## Screening crystals that contain tin by minimum direct gap

This entry follows a search among 9 crystals that contain tin for a minimum direct gap of 0.31 eV, to within 0.06 eV. Each candidate was calculated in turn with LDA in Elk 10.4.9. Be aware that the structures were not relaxed with the same method. The relaxation was done earlier with PBE+D3(BJ).

The mean atomic mass of every candidate is already known and is listed below.

```
candidate   structure  mean atomic mass (u)
SrSnO2           P4mm                  59.6
Sn2Se3S          P3m1                  84.4
HfSn3Se6S2       P3m1                  89.4
ZrSnS4           P3m1                  56.4
SnPbO2           P4mm                  89.5
SnS2           P6_3mc                  60.9
SnI4             P2/c                 125.3
MgSnO2           P4mm                  43.8
GeSnSe2S2          Pm                  68.9
```

Earlier results for crystals that contain tin show that those with a higher mean atomic mass mostly have a smaller minimum direct gap. This guides the choice of the next candidate. The search begins with MgSnO2, which gives 1.88 eV. Since the value is too high, the next candidate should have a higher mean atomic mass. That is SnI4, at 125.3 u, and it yields 0.30 eV. This crystal is the one we were looking for, so the search stops here.